Using MACE and MACE-MPA-0, we search for the biaxial strain in the (001) plane at which BaZrAl2O6 (P2_1/c) reaches a volume per atom of 14.32 Å³ within 0.03 Å³. Calculations are available only at the following settings: -2.4, -1.2, 0, +1.2 and +2.4 %.

The first run, at -2.4 %, gives 13.91 Å³.

So far the result is too low. We know that stretching a crystal usually gives it more volume. Following that, the next run uses -1.2 % and yields 14.09 Å³.

Drawing a straight line through the last two points gives an estimate of about +0.3 %. We run the nearest setting, 0 %, and get 14.26 Å³.

The direction was right, the distance too short. Going on to +2.4 % yields 14.58 Å³.

With the target between the values for 0 % and +2.4 %, we choose +1.2 % in between and find 14.42 Å³.

Both neighbours, 0 % and +1.2 %, miss the target of 14.32 Å³, although it lies between their results. The nearer is 0 %, with 14.26 Å³. By linear interpolation, the target would be met at about +0.5 %.

All of the runs discussed in the steps above are summarised in the table that follows, in the order they were made.

<table>
<tr><th>strain (%)</th><th>volume per atom (Å³)</th></tr>
<tr><td>-2.4</td><td>13.91</td></tr>
<tr><td>-1.2</td><td>14.09</td></tr>
<tr><td>0</td><td>14.26</td></tr>
<tr><td>2.4</td><td>14.58</td></tr>
<tr><td>1.2</td><td>14.42</td></tr>
</table>